Exercise: setting the minimum direct gap of Al3GaP4 (Cm) by changing the strain along [010] under uniaxial stress

At which strain along [010] under uniaxial stress does the minimum direct gap of Al3GaP4 (Cm) reach 1.558 eV, within 0.010 eV? We answer this with LDA calculations in ABINIT 10.8.3. For the geometry, we used structures that had already been relaxed with PBEsol. In this exercise, calculations are limited to 0, +1.2, +2.4 and +3.6 %.

Our first run is at +3.6 %. The result is 1.261 eV. Our first run sat at the end of the range of settings, and its value came out too low. Only settings on one side remain, so we try +1.2 % next, which gives 1.460 eV. Drawing a straight line through the last two results, we expect the target at about 0.0 %. We run at the closest available setting, 0 %, and get 1.551 eV. This is within the tolerance, so the search ends here.